# Fe (bcc): setting the strain normal to the plane by biaxial strain in the (001) plane

For Fe (bcc), we search for the biaxial strain in the (001) plane that gives a strain normal to the plane of 1.517 %, with a tolerance of 0.300 %. The calculations use PBE in GPAW 26.7.0. You can pick from -3, -1.5, +1.5 and +3 %, and no other settings are possible for the runs.

At +1.5 %, our first calculation gives -1.468 %.
We know that a crystal that is stretched in a plane usually gets thinner across it. With the current value too low, that points towards -1.5 %, and the run there gives 1.682 %.
This is within the tolerance of the target, so the search stops here.
For the record, interpolation between runs gives about -1.34 % for exactly 1.517 %.